Using PBEsol in GPAW 26.7.0, the Debye temperature of ScAl3O6 (R3) is calculated at several values of the share of Al replaced by In until it comes to 563.22 K, within 20.00 K. The available settings are 0, 33.3, 66.7 and 100 %. Runs at other values are not possible.

The first run, at 100 %, gives 463.70 K. First run: extreme setting, value too low. Only the settings on one side remain, so 66.7 % comes next. Result: 569.05 K.

With this, the target 563.22 K is met within the tolerance. The search is complete. An interpolation of the runs gives about 68.5 % for exactly 563.22 K.